This entry identifies which of 11 crystals that contain magnesium has a band gap of 1.73 eV, within 0.09 eV. It calculates the band gap for one candidate at a time with SCAN in GPAW 26.7.0. The calculations use crystal structures relaxed beforehand with another method, PBE. The candidates and their known mean atomic masses are as follows.

| candidate | structure | mean atomic mass (u) |
|---|---|---|
| MgCd3 | P-6m2 | 90 |
| MgZn2CdSe4 | P-42m | 73 |
| SrMg2As2 | P-3m1 | 57 |
| MgZnSi2O6 | R3 | 24 |
| MgPtSb | half-Heusler | 114 |
| MgZnSe2 | P6_3mc | 62 |
| Mg4TeSeS2 | P3m1 | 46 |
| MgSi3 | P-6m2 | 27 |
| MgSiN2 | P3m1 | 20 |
| MgAg3 | Cu3Au type | 87 |
| MgZnSeS | R3m | 50 |

For crystals that contain magnesium, earlier results link a higher mean atomic mass to a smaller band gap in most cases. The choice of the next candidate follows this trend.

The search starts with Mg4TeSeS2, whose band gap comes out at 1.86 eV. That is too high, so the next candidate has a higher mean atomic mass: SrMg2As2, with a mean atomic mass of 57 u. It gives 1.75 eV. This crystal is the one the search looks for, so the search stops here.